Runs with PBEsol in Quantum ESPRESSO are used to find the biaxial strain in the (0001) plane at which the volume per atom of SnPbSeS (R3m) equals 26.305 Å³ within 0.040 Å³. Calculations are available only at the following settings: -1.6, -0.8, 0, +0.8 and +1.6 %.

We start at 0 % and obtain 25.952 Å³. So far the result is too low. It is known that stretching a crystal usually gives it more volume. The search therefore continues with +0.8 % and obtains 26.140 Å³.

From the last two runs, a linear estimate gives about +1.50 %. The closest available setting, +1.6 %, yields 26.322 Å³. That falls within the tolerance, which ends the search. It took three runs in total.